Goal: a formation energy of -1.69 eV/atom ± 0.03 eV/atom among 11 crystals of space group Pmm2 that contain oxygen. Candidates are calculated one by one (PBE+U, VASP 6.6.1).

Known volumes per atom of the candidates, from earlier calculations:

<table>
<tr><th>candidate</th><th>volume per atom (Å³)</th></tr>
<tr><td>ZrCrPb2O6</td><td>13.90</td></tr>
<tr><td>ZnFe8Ni3O16</td><td>11.08</td></tr>
<tr><td>MnCr8Ni3O16</td><td>10.93</td></tr>
<tr><td>Zn3Fe8NiO16</td><td>11.10</td></tr>
<tr><td>MgFe11O16</td><td>11.30</td></tr>
<tr><td>HfMn2CrO6</td><td>13.05</td></tr>
<tr><td>V3CdFe8O16</td><td>11.67</td></tr>
<tr><td>Mg5ZrCr4O15</td><td>12.85</td></tr>
<tr><td>HfV4Pb5O15</td><td>14.60</td></tr>
<tr><td>Sr2LaNi3O7</td><td>13.64</td></tr>
<tr><td>Sr3Mn2SbO8</td><td>13.63</td></tr>
</table>

In earlier results for crystals of space group Pmm2 that contain oxygen, volumes per atom and formation energies mostly move in opposite directions, a larger volume per atom going with a lower formation energy. This guides the choice.

For ZrCrPb2O6, tried first, the formation energy comes out at -2.33 eV/atom.

Too low. Next is Zn3Fe8NiO16, whose volume per atom is smaller (11.10 Å³). Result: -1.70 eV/atom.

The result meets -1.69 eV/atom within the tolerance, and this crystal is the one looked for.